# Picking from crystals of three elements by cohesive energy

Search among 13 crystals of three elements for a cohesive energy of 2.473 eV/atom, tolerance 0.070 eV/atom. Each candidate run separately with Hartree-Fock in VASP 6.6.1. Before these runs, all structures were relaxed with HSE06.

Table of candidates with their known mean atomic mass:

```
candidate        mean atomic mass (u)
Si6GeC5 (P31m)                  25.10
ZnCN2 (R-3m)                    26.35
AlAuS2 (P3m1)                   72.02
MgCdS2 (P-4m2)                  50.21
AlAgO2 (R-3m)                   41.71
GeSnC2 (P-4m2)                  53.84
HgCN2 (R-3m)                    60.15
CaCu2S2 (P-3m1)                 46.26
AlCuO2 (R-3m)                   30.63
MgZnS2 (P3m1)                   38.45
MgCdSe2 (P-4m2)                 73.66
MgGeN2 (R-3m)                   31.24
BaSrO4 (Cmmm)                   48.16
```

Earlier results on crystals of three elements: as the mean atomic mass rises, the cohesive energy mostly falls. A higher mean atomic mass usually means a lower cohesive energy. This guides which candidate to try.

Run 1 is AlAuS2. Its cohesive energy comes out at 2.195 eV/atom.

Under target, so lower mean atomic mass next. Candidate HgCN2, mean atomic mass 60.15 u. Result: 1.862 eV/atom.

Wrong direction with HgCN2, despite its mean atomic mass. Keep searching. Under target, so lower mean atomic mass next. Candidate CaCu2S2, mean atomic mass 46.26 u. Result: 2.437 eV/atom.

This crystal is the one we wanted. Search done after three runs.